For WMoTeS3 (single layer), the question is which biaxial strain in its plane brings the band gap to 1.50 eV, within 0.04 eV. This is answered by calculations with GLLB-SC in GPAW 26.7.0. The calculations start from structures that had been relaxed with r2SCAN. Runs are limited to 0, +0.8, +1.6 and +3.2 %, and no intermediate settings are available.

At 0 %, the starting point, the result is 1.89 eV. At the extreme setting used first, the value was too high. Settings on one side are therefore the only ones left, and +0.8 % was tried next. It gave 1.70 eV. Drawing a straight line through the two most recent points gives about +1.64 % for the target. The closest setting we can use is +1.6 %, and it yields 1.50 eV. The result is within the tolerance of the target value, so no further runs are needed.